Target: a volume per atom of 12.4 Å³ for AlCo (CsCl type), tolerance 0.1 Å³. Variable: share of Co replaced by Ir. Calculations: MACE-MPA-0 in MACE. The accessible settings are limited to 0, 33.3, 66.7 and 100 %.

The search starts at 100 %, which gives 13.6 Å³. The first run used an end setting of the range and the result was too high. Only settings on one side remain. The next run uses 33.3 %, which gives 12.4 Å³. The target of 12.4 Å³ is met within tolerance, and the search stops here.